The question is at which strain along [010] under uniaxial stress the volume per atom of Al4Co2RhRu (Pmm2) reaches 12.306 Å³, within 0.008 Å³. It is answered by calculations with PBEsol in VASP. At settings other than -0.8, 0, +0.8 and +1.6 %, no runs could be done.

The calculation at 0 % serves as a starting point and gives 12.258 Å³.

It is known that stretching a crystal usually gives it more volume. With the current value too low, the search therefore moves to +1.6 %, where the result is 12.362 Å³.

A straight line fitted through the two latest points meets the target near +0.74 %. The closest setting available, +0.8 %, yields 12.309 Å³.

This result is close enough to the target of 12.306 Å³, so the search stops here, after three runs in total.